Which of the films with (11-20) faces had the surface energy we wanted

We had 15 films with (11-20) faces and wanted one with a surface energy of 2.2 J/m², give or take 0.1 J/m². Each candidate took its own PBEsol calculation in the unnamed code, one after the other. Earlier calculations had already given us the mean nearest-neighbour distance of all the candidates. They are listed here.

```
candidate          crystal structure    film  mean nearest-neighbour distance (Å)
Cd4As2S(11-20)                  P3m1   6.7 Å                                 2.50
CoCuSn2(11-20)                 P-3m1   4.0 Å                                 2.50
Y4InAgHg2(11-20)                R-3m   7.8 Å                                 3.09
Zn4Se3S(11-20)                   R3m   7.9 Å                                 2.35
WMoC(11-20)                     P3m1   6.1 Å                                 2.06
W2SiGe(11-20)                  P-6m2   4.7 Å                                 2.47
Ga2In3As5(11-20)                 R3m   8.4 Å                                 2.51
Ge3TeSeS(11-20)                 P3m1   4.0 Å                                 2.53
Ta2W2CN3(11-20)                 P3m1   5.8 Å                                 2.08
GeSnPb3C3(11-20)                P3m1   3.9 Å                                 2.20
MoN(11-20)                   WC type  12.8 Å                                 2.13
CdHg4Te4Se(11-20)                R3m   9.1 Å                                 2.71
Li4CuAuSb2(11-20)                R3m   9.0 Å                                 2.62
GeSnTe2(11-20)                   R3m   6.4 Å                                 2.76
PdSe(11-20)                NiAs type   5.7 Å                                 2.51
```

For films with (11-20) faces, earlier results suggested that when the mean nearest-neighbour distance was larger, the surface energy was mostly lower. That steered the choice.

The first candidate was Ta2W2CN3(11-20), and its surface energy came out as 3.1 J/m². With the result above the target, we chose Zn4Se3S(11-20), which had a larger mean nearest-neighbour distance at 2.35 Å, and got 0.4 J/m². Joining the last two results with a straight line, we put the target at a mean nearest-neighbour distance of roughly 2.17 Å. We took GeSnPb3C3(11-20), the closest one left at 2.20 Å, and got 0.7 J/m². It was too low, so we went for a crystal with a smaller mean nearest-neighbour distance. That was MoN(11-20), at 2.13 Å, and it came out at 2.2 J/m². MoN(11-20) came out at 2.2 J/m², which met the target of 2.2 J/m². It had taken four runs.